I wanted to find the biaxial strain in the (0001) plane at which BN (P6_3/mmc) has a minimum direct gap of 3.447 eV (tolerance 0.010 eV), so I ran VASP with rev-vdW-DF2 at several settings. I can't choose the setting freely. The runs can be done at -1, 0, +1 and +2 % and at no other values.

At 0 %, the first result was 3.517 eV. Since the value was too high and one run says nothing about the direction, I checked −1 % too and found 3.601 eV.

Following a straight line through the last two results, I expected the target near +0.8 %. So I tried +1 %, the nearest setting, and got 3.445 eV. This meets the target of 3.447 eV within the tolerance, and I ended the search after three runs.

Listed in the order I made them, these are all the runs mentioned above.

| strain (%) | minimum direct gap (eV) |
|---|---|
| 0 | 3.517 |
| −1 | 3.601 |
| 1 | 3.445 |